At which share of P replaced by As does InP (zinc blende) have a maximum zone-centre vibration frequency of 324.41 cm⁻¹, within 3.00 cm⁻¹? To find out, we run r2SCAN calculations in VASP at several settings. Calculations are available only at 0, 25, 50, 75 and 100 %, so the answer has to be chosen from among these settings.

The first run, at 75 %, gives 297.12 cm⁻¹. This is too low, and with a single run it is not clear which way to go, so a second run is made at 50 %. It gives 307.98 cm⁻¹. The direction was right, but the step was too small. Going on to 25 % yields 314.81 cm⁻¹. Since the last step helped without reaching the target, we continue in the same direction to 0 %. The result is 323.50 cm⁻¹. That is close enough to the target, and the search is complete after four runs.